## Screening crystals of space group R-3 that contain oxygen for a target shear modulus

This section reports on a search among 13 crystals of space group R-3 that contain oxygen for one with a shear modulus of 90.12 GPa, with a tolerance of 3.00 GPa. Each candidate is calculated in turn with SevenNet-l3i5 in SevenNet 0.13.0.

Earlier calculations give the following values of the mean nearest-neighbour distance for the candidates.

| candidate | mean nearest-neighbour distance (Å) |
|---|---|
| La2HgSnO6 | 2.1880 |
| K2LiOs2O6 | 2.1580 |
| ScAl3O6 | 1.8983 |
| Sc3GaO6 | 2.0494 |
| HfMnO3 | 2.0664 |
| ScAlO3 | 1.9362 |
| VMnB2O6 | 1.5285 |
| Na2TaNbO6 | 2.0862 |
| Sr2LaTaO6 | 2.1572 |
| TeSeO6 | 1.8525 |
| Ba6Na2BiSbO12 | 2.2969 |
| Sc4Ti3O12 | 2.0040 |
| Ca2LaRuO6 | 2.1052 |

Within crystals of space group R-3 that contain oxygen, earlier results suggest that the shear modulus is mostly lower where the mean nearest-neighbour distance is larger. The candidates are chosen with this in mind.

The search started from K2LiOs2O6, for which the calculated shear modulus is 24.12 GPa. Because the result is too low, a candidate with a smaller mean nearest-neighbour distance followed, namely TeSeO6 with 1.8525 Å. The calculated value is 99.64 GPa. Joining the last two results by a straight line gives a mean nearest-neighbour distance of about 1.8910 Å for the target. Among those left, ScAl3O6 (1.8983 Å) is nearest, and its result was 106.18 GPa. Against expectation, the value for ScAl3O6 lies further from the target, so the mean nearest-neighbour distance cannot account for everything. The search is continued nonetheless. Since the value exceeds the target, the next candidate was chosen with a larger mean nearest-neighbour distance. This is Sc4Ti3O12, at 2.0040 Å, and the result was 88.88 GPa. The result matches the target of 90.12 GPa, so this is the crystal that was looked for.